Searching among crystals that contain barium for a prescribed maximum zone-centre phonon frequency without LO shift

We seek, among 12 crystals that contain barium, a crystal with a maximum zone-centre phonon frequency without LO shift of 703.33 cm⁻¹ to within 40.00 cm⁻¹. Each candidate is calculated in turn with r2SCAN, using the unnamed plane-wave code. The table below gives the mean nearest-neighbour distance of every candidate, taken from earlier calculations.

| candidate | mean nearest-neighbour distance (Å) |
|---|---|
| BaPtSi3 (I4mm) | 2.65 |
| Ba3ZrSn2O9 (P-3m1) | 2.24 |
| Ba2LaTaO6 (C2/m) | 2.18 |
| Ba2ZrO4 (I4/mmm) | 2.26 |
| BaAl2 (P4/nmm) | 3.00 |
| Ba2MgS3 (P-3m1) | 2.97 |
| Ba5SeS4 (C2/m) | 3.21 |
| BaAsF (Cmcm) | 2.60 |
| BaInBO3F2 (P-62c) | 1.84 |
| BaMgC4 (Cmmm) | 1.69 |
| BaO (P6_3/mmc) | 2.62 |
| BaZrAg2Te4 (Cmm2) | 2.84 |

Earlier results for crystals that contain barium show that those with a larger mean nearest-neighbour distance mostly have a lower maximum zone-centre phonon frequency without LO shift. This guides the choice among the candidates. For the first candidate, Ba5SeS4, the maximum zone-centre phonon frequency without LO shift is found to be 214.06 cm⁻¹. Being too low, this points towards a smaller mean nearest-neighbour distance. The candidate BaZrAg2Te4, with a mean nearest-neighbour distance of 2.84 Å, gives 237.59 cm⁻¹. Since the result falls short of the target, we turn to a smaller mean nearest-neighbour distance and take Ba2ZrO4, with 2.26 Å, which gives 532.85 cm⁻¹. On a linear estimate from the last two results, the target corresponds to a mean nearest-neighbour distance of roughly 1.93 Å. The closest remaining candidate is BaInBO3F2, at 1.84 Å, which yields 1279.50 cm⁻¹. Joining the last two results by a straight line suggests a mean nearest-neighbour distance of about 2.16 Å for the target. Among the crystals not yet calculated, Ba2LaTaO6, with 2.18 Å, lies nearest, and its result is 783.68 cm⁻¹. The last two results, read as a straight line, place the target at a mean nearest-neighbour distance of about 2.24 Å. This points to Ba3ZrSn2O9, the nearest of the remaining candidates at 2.24 Å, which gives 775.18 cm⁻¹. With the value of 775.18 cm⁻¹ for Ba3ZrSn2O9 as the nearest result, the search has reached its end. What has been computed so far, read together with the rule that shaped the search, requires a mean nearest-neighbour distance between 2.24 Å and 2.26 Å. Among the candidates still untried, none has a mean nearest-neighbour distance in that range.